Matching a target formation energy within crystals of three elements

Sought is a crystal among 9 crystals of three elements whose formation energy lies within 0.060 eV/atom of -0.558 eV/atom. Calculations use MACE-MPA-0+D3(BJ) in MACE, one candidate after another. Known mean nearest-neighbour distances of the candidates, from earlier calculations, are listed below.

```
candidate  structure  mean nearest-neighbour distance (Å)
Zn5HgS6           Pm                                2.345
NaLi2Sb       P6_3mc                                2.806
Zr3SiO8         Amm2                                1.929
Hf2TeSe3      P2_1/m                                2.699
CaPbO3           R-3                                2.185
Mo3Se2S4          Cm                                2.434
GaBi3O6           R3                                2.129
GaAlN2         P-4m2                                1.907
In4Sb3P        P-43m                                2.678
```

Among crystals of three elements, a larger mean nearest-neighbour distance has mostly gone with a higher formation energy in earlier results, so the search uses this as a guide.

Starting with Zr3SiO8, the result is -3.212 eV/atom. To bring the value up, NaLi2Sb is taken next, since its mean nearest-neighbour distance is larger (2.806 Å). The result is -0.554 eV/atom. Match found. The search is complete after two runs.